## A crystal among crystals of space group I-4 that contain tellurium with the target bulk modulus

Here is how I searched 17 crystals of space group I-4 that contain tellurium for a bulk modulus of 39 GPa, to within 1 GPa. Each candidate was calculated separately with PET-OMat-S in UPET 0.3.1. For each candidate, the formation energy is known from calculations done before:

```
candidate    formation energy (eV/atom)
AlInAg2Te4                      -0.3351
Cd4HgTe5                        -0.3994
MgZnCd2Te4                      -0.5665
AlGaCu2Te4                      -0.3142
Al2CuAgTe4                      -0.3506
BeCu2GeTe4                      -0.1691
ZnAg2SiTe4                      -0.1963
MnCuAgSiTe4                     -0.0936
CuAgHgSiTe4                     -0.1158
Zn4HgTe5                        -0.4086
Mg4HgTe5                        -0.7311
MgCu2SnTe4                      -0.3173
AlInCu2Te4                      -0.3105
LiAl2AgTe4                      -0.5499
ZnAgAuGeTe4                     -0.1759
ZnAu2GeTe4                      -0.1567
GaCuHg2Te4                      -0.2211
```

From what we already know about crystals of space group I-4 that contain tellurium, a higher bulk modulus usually comes with a higher formation energy. That guided the next pick. For CuAgHgSiTe4, my first calculation, I got 42 GPa. That was too high. I tried GaCuHg2Te4 next, with a formation energy of -0.2211 eV/atom, which is lower, and found 40 GPa. So this is the crystal I was looking for, and I stopped after two runs.